To find which of 8 crystals of space group R3m that contain chlorine reaches a net spin moment per atom of 1.238 μB within 0.040 μB, candidates are calculated in turn with PBE+D3(BJ) in VASP 6.6.1.

For each candidate, the mean nearest-neighbour distance has been computed before. The following table lists these values.

| candidate | mean nearest-neighbour distance (Å) |
|---|---|
| MgMnPCl | 2.4897 |
| MgCrPCl | 2.4894 |
| ScCuPCl | 2.3710 |
| NiICl | 2.5345 |
| NiBrCl | 2.4431 |
| ScCuAsCl | 2.4545 |
| VSbN2Cl2 | 2.2439 |
| LiDyPCl | 2.6455 |

In earlier results for crystals of space group R3m that contain chlorine, candidates with a larger mean nearest-neighbour distance have mostly had a larger net spin moment per atom. This is used here to narrow the choice.

Starting with ScCuAsCl, we obtain 0.136 μB. The value is below the target. The next candidate therefore has a larger mean nearest-neighbour distance: LiDyPCl, at 2.6455 Å, gives 1.250 μB. This is the crystal the search was looking for, so no further candidates need to be checked.